### Finding the strain along [001] under uniaxial stress that gives LiCl (rock salt) a chosen uniaxial stress

At which strain along [001] under uniaxial stress does the uniaxial stress of LiCl (rock salt) reach 0.470 GPa, within 0.090 GPa? Calculations with PBEsol in Quantum ESPRESSO answer this. Calculations are available only at the following settings: -1.6, -0.8, +0.8 and +1.6 %.

The first run, at -1.6 %, gives -0.926 GPa.

The value so far is too low. Since more stretching needs more tensile stress, the next setting should lie on the side this indicates, so we try +0.8 %. It gives 0.410 GPa. This lies close enough to the target, and we stop here.